Goal: find the biaxial strain in the (001) plane at which SiC (zinc blende) has a minimum direct gap of 5.585 eV, within 0.006 eV. We use G0W0@LDA calculations in ABINIT 10.8.3. Structure relaxation was done with PBEsol prior to the calculations listed here. The data set covers -2, -1, 0, +1 and +2 % and no other settings.

We start at −2 %. This gives 5.698 eV. At the end setting of the first run, the value was too high. So the search can only move one way. 0 % comes next, with a result of 5.681 eV.

The direction is right, but the step was too small. A run at +1 % gives 5.634 eV. By a straight line through the last two points, the target lies at about +2.0 %. Nearest setting: +2 %. Result: 5.587 eV. That is within the tolerance. In total the search took four runs.